At which biaxial strain in the (001) plane does the volume per atom of PbSeO3 (P2_1/m) come to 16.41 Å³, within 0.03 Å³? The search answers this with rVV10 calculations in the unnamed plane-wave code. Calculations are available only at -1.6, -0.8, 0, +0.8 and +1.6 %.

The first run is at -1.6 %. It gives 15.99 Å³. A result that is too low calls for a change of setting. The change is chosen because stretching a crystal usually gives it more volume. 0 % is taken next. It yields 16.32 Å³. The straight line through the last two points gives +0.44 %. The nearest possible setting is +0.8 %. There the value is 16.49 Å³. Settings 0 % and +0.8 % are neighbours. One result lies above 16.41 Å³, the other below it. Both are outside the tolerance. The closer result belongs to +0.8 % and is 16.49 Å³. A linear estimate places the target at about +0.42 %.